Among 13 films that contain gallium, the one with an ionisation energy of 5.73 eV is to be found, to within 0.05 eV. The candidates are calculated one at a time in GPAW 26.7.0 with PBEsol. The crystal structures used here had been relaxed beforehand with a different method, PBE. Earlier calculations have provided the band gap of all candidates. They are collected in the following table.

| candidate | crystal structure | film | band gap (eV) |
|---|---|---|---|
| AlGa3AsP3(010) | Cm | 9.8 Å | 1.0 |
| Ga3SbP2(110) | – | 12 Å, Sb at the surface | 0.2 |
| Al6Ga4Sb5As5(100) | – | 8 Å, Sb at the surface | 0.6 |
| GaInAsP(11-20) | P3m1 | 4.1 Å | 1.9 |
| InGaZnO4(11-20) | R3m | 8.4 Å | 1.2 |
| GaAlN2(11-20) | – | 8 Å, Ga at the surface | 2.1 |
| GaBSb2(11-20) | R3m | 8.1 Å | 0.4 |
| GaIn2SbP2(11-20) | P3m1 | 6.4 Å | 0.5 |
| GaInSbP(11-20) | R3m | 4.3 Å | 1.6 |
| AlGa4P5(100) | Imm2 | 3.9 Å | 2.0 |
| Ga2PN(11-20) | P3m1 | 7.1 Å | 1.0 |
| Ga2SbAsP2(100) | Imm2 | 5.9 Å | 0.3 |
| Ga3InP4(11-20) | P3m1 | 9.9 Å | 1.5 |

The choice of candidates can be guided by earlier results for films that contain gallium. In those, the ionisation energy was mostly higher when the band gap was larger. The search is started with Ga3SbP2(110). Its ionisation energy comes out as 4.16 eV. The result lies below the target. For this reason GaAlN2(11-20) is taken next, as its band gap is larger (2.1 eV). A value of 5.76 eV is obtained. Since the result is close enough to the target, 5.73 eV, this crystal is taken as the answer.